Our question concerns AlSe (single layer): which biaxial strain in its plane yields a minimum direct gap of 2.515 eV within 0.010 eV? We proceed by running WC calculations in FLEUR MaX-R8.1. The crystal structures had been relaxed beforehand with a different method, r2SCAN. Since calculations could be done at -2, -1, 0, +1 and +2 % only, the question must be answered among these values.

The first run, at +2 %, gives 2.416 eV. Starting from the end of the range gave a value that was too low. That leaves settings on one side only. With +1 % the result is 2.509 eV. The result is therefore acceptable and no further runs are needed.